Which of 12 crystals that contain indium has a band gap of 1.48 eV, within 0.06 eV? We calculate the band gap with PBEsol in SIESTA 5.4.2, one candidate at a time. The calculations start from crystal structures that PBE has already relaxed.

We already know the mean atomic mass of every candidate, as the table shows.

| candidate | structure | mean atomic mass (u) |
|---|---|---|
| Al5InWO12 | P1 | 32.9 |
| Sc3In2N5 | I4/mmm | 43.5 |
| YAl2InN4 | P3m1 | 39.2 |
| GaInP2 | Cm | 61.6 |
| Y2Sc4InN7 | R3m | 40.8 |
| BaHfInGe2 | Cmmm | 115.2 |
| TiIn3N4 | Pm-3m | 56.0 |
| In2Ni3S2 | R-3m | 67.1 |
| In4Au | Ccce | 131.2 |
| In2TeS | Pmn2_1 | 97.3 |
| Ga3InAs4 | P-43m | 78.0 |
| AlInAsP | Cm | 61.9 |

Among crystals that contain indium, a higher mean atomic mass mostly goes with a smaller band gap, according to earlier results. This guides our next pick.

First we calculate AlInAsP, which gives a band gap of 1.06 eV. Too low. A lower mean atomic mass should help, so we try Sc3In2N5 (43.5 u) and get 0.46 eV. Contrary to the rule of thumb, Sc3In2N5 takes us further from the target. Clearly, the mean atomic mass is not all that counts. Since the value lies below the target, we move to a lower mean atomic mass and take Al5InWO12, at 32.9 u. It yields 2.79 eV. A straight line through the last two results puts the target at a mean atomic mass of about 38.9 u. Of the candidates left, YAl2InN4 comes nearest (39.2 u), and it gives 1.44 eV. That value matches the target, 1.48 eV, and the search ends after four runs.